To identify which of 14 crystals of space group P-62m that contain tungsten has an elastic constant C11 of 155.79 GPa within 6.00 GPa, we compute the elastic constant C11 of individual candidates sequentially with PET-OMat-S in UPET. For each candidate, the mean nearest-neighbour distance has been determined in earlier calculations. These values are collected below.

```
candidate   mean nearest-neighbour distance (Å)
CoWGe                                      2.41
AlRuW                                      2.52
Co3W3SiGe2                                 2.40
NbWSi                                      2.58
PdWGe                                      2.51
W6Si2Ge                                    2.60
VWSi                                       2.52
RuWSi                                      2.45
Ti3W3SiGe2                                 2.58
TaW2N3                                     2.21
Hf6Ga2W                                    2.83
PdWSi                                      2.45
AlRu3W3Si2                                 2.47
TiWGe                                      2.61
```

Earlier results for crystals of space group P-62m that contain tungsten show that those with a larger mean nearest-neighbour distance mostly have a lower elastic constant C11. This tendency guides the choice of candidates.

The search starts with CoWGe, which gives 344.49 GPa. With the result too high, TiWGe is selected for its larger mean nearest-neighbour distance (2.61 Å). Its calculated value is 294.98 GPa. This result is too high, so a crystal with a larger mean nearest-neighbour distance is chosen next: Hf6Ga2W, with a mean nearest-neighbour distance of 2.83 Å. It gives 158.32 GPa. This identifies the crystal sought, and no further candidates need to be examined.